I am looking for a crystal among 8 crystals that contain cobalt whose density of states near the Fermi level is 0.356 states/eV per atom, within 0.010 states/eV per atom. Each candidate is calculated in turn with rVV10 in VASP 6.6.1. Before these calculations, all structures were relaxed with PBE. The following table gives the known mean atomic mass for every candidate.

\begin{tabular}{lrr}
\hline
candidate & structure & mean atomic mass (u) \\
\hline
Hf3Co3Si2Ge & P-62m & 93.5 \\
Co3Ni2Pd2 & R3m & 72.4 \\
CoNi2Si6 & P-3m1 & 38.3 \\
Sr2Co2O5 & P4/mmm & 41.5 \\
CoSi2 & fluorite & 38.4 \\
FeCoNiPt & Pmmm & 92.1 \\
CoNiSn2 & Pmm2 & 88.8 \\
Sr2CoWS6 & Fm-3m & 61.0 \\
\hline
\end{tabular}

For crystals that contain cobalt, those whose mean atomic mass is higher have mostly had a density of states near the Fermi level that is higher as well, according to earlier results. That guides which candidate comes next. The calculation for Co3Ni2Pd2, the first candidate, gives 1.321 states/eV per atom. Too high, so I pick CoNi2Si6, whose mean atomic mass is lower at 38.3 u. Its result is 0.215 states/eV per atom. A linear estimate from the last two results gives a mean atomic mass of about 42.6 u. The closest remaining candidate is Sr2Co2O5 (41.5 u). Its result is 0.644 states/eV per atom. Above target. The next choice is CoSi2, with a lower mean atomic mass of 38.4 u, giving 0.354 states/eV per atom. That matches the target of 0.356 states/eV per atom, and the search stops after four runs.